We sought the pressure at which the density of ZrNi2Si2 (I4/mmm) reaches 6.727 g/cm³, within 0.010 g/cm³, using PBEsol calculations in VASP 6.6.1. Calculations are available only at 0, 2.5, 5 and 7.5 GPa.

A first calculation at 0 GPa yielded 6.552 g/cm³. So far the result is too low. It is known that pressure raises the density. The search therefore moves to 2.5 GPa. There the value is 6.638 g/cm³. Drawing a straight line through the last two results gives about 5.1 GPa for the target. The closest setting available, 5 GPa, gave 6.722 g/cm³. This meets the tolerance. In total, the search required three runs.